The target is a band gap of 0.581 eV for ZrSe3 (single layer), within 0.030 eV. The setting to vary is the biaxial strain in its plane. Each run uses PBEsol in VASP. The choice of setting is limited to 0, +1.2, +2.4 and +4.8 %.

Start at 0 %. The result is 0.193 eV. The first value was too low, and it came from an end setting. Only one direction is open. The next run uses +2.4 % and gives 0.582 eV.

The result is close enough to 0.581 eV. The search ends after two runs. Interpolation between the runs puts exactly 0.581 eV at about +2.39 %.